# Finding a suitable ionisation energy among films with (100) faces

This example shows how to search 14 films with (100) faces for an ionisation energy of 5.3 eV, to within 0.2 eV, by calculating the ionisation energy of one candidate at a time with HSE06@PBE in GPAW 26.7.0. A separate method, PBE, was used to relax the crystal structures before these calculations were run.

Before we begin, it helps to look at the band gap of each candidate, known from earlier calculations.

```
candidate,crystal structure,film,band gap (eV)
SrBr2(100),Pnma,17.3 Å,5.53
InHO2(100),Pmn2_1,6.7 Å,3.13
AlGa2As2P(100),Imm2,8.0 Å,1.84
MgZnF4(100),Cmmm,6.7 Å,6.65
Rb2S3(100),Cmc2_1,3.8 Å,2.51
MgF2(100),–,"9 Å, F at the surface",8.60
HfSnO4(100),Cmmm,13.7 Å,2.98
Al3B2P5(100),Imm2,3.6 Å,2.18
Ag2IBr(100),P4/nmm,8.6 Å,2.43
LaAlO3(100),I4/mcm,10.8 Å,5.48
Si4Ge(100),C2/m,"11.3 Å, H-capped",1.77
KClO3(100),Pnma,20.7 Å,6.91
CsRbGa2S4(100),C2,17.7 Å,3.60
Ga2SeS2(100),Imm2,7.5 Å,3.21
```

Among films with (100) faces, a larger band gap has mostly gone with a higher ionisation energy in earlier results, and this helps us decide what to try next. First, MgZnF4(100): the calculation gives 11.0 eV. We are above the target, so we go to Si4Ge(100), whose band gap is smaller at 1.77 eV. This gives 5.1 eV. This lies within the tolerance, so we have found our crystal after two runs.